### Tuning the lattice parameter c of CdS (wurtzite) by pressure

The lattice parameter c of CdS (wurtzite) should come to 6.70 Å, within 0.01 Å. I search over the pressure, with PET-MAD-S 1.6 in UPET. The available settings are 0, 1, 2, 3 and 4 GPa, and nothing in between.

I start at 4 GPa. It gives 6.60 Å. So far the result is too low. I know that pressure usually shortens the lattice parameters. That points to 3 GPa, and there I got 6.63 Å. A straight line through the last two runs reaches the target at about 0.7 GPa. The nearest setting available is 1 GPa, which gives 6.70 Å. That meets the target of 6.70 Å, and I end the search.

For reference, I list the runs above in chronological order.

```
pressure (GPa),c (Å)
4,6.60
3,6.63
1,6.70
```